Finding the share of C replaced by Ge that gives SiC (wurtzite) a target Poisson's ratio

For SiC (wurtzite), find the share of C replaced by Ge that gives a Poisson's ratio of 0.17, to within 0.01. You compute each setting with PET-MAD-S 1.6 in UPET. For this task, you pick your runs from 0, 33.3, 66.7, 83.3 and 100 % and from nothing else.

The search begins at 66.7 %, which gives 0.22. This lies too high. To learn which way the value moves, a second run at 33.3 % follows, giving 0.20.

That step helps but falls short, so you go on to 0 %, which yields 0.17. With 0.17 at 0 %, the target is met, and the search ends after three runs.